Using rev-vdW-DF2 in VASP, I searched for the biaxial strain in the (010) plane at which the calculated minimum direct gap of PdSe2O5 (C2/c) equals 0.82 eV to within 0.01 eV. Calculations can be carried out only at the following settings: -3, -2, -1 and 0 %.

My first run used −1 % and gave a value of 0.78 eV.

With the result below the target and no direction yet known, I tried −2 % next, which gave 0.72 eV.

A straight line through the last two runs reaches the target at about −0.3 %. The nearest available setting is 0 %, which gave 0.82 eV.

This is close enough to 0.82 eV to fall within the tolerance, so no further runs were needed.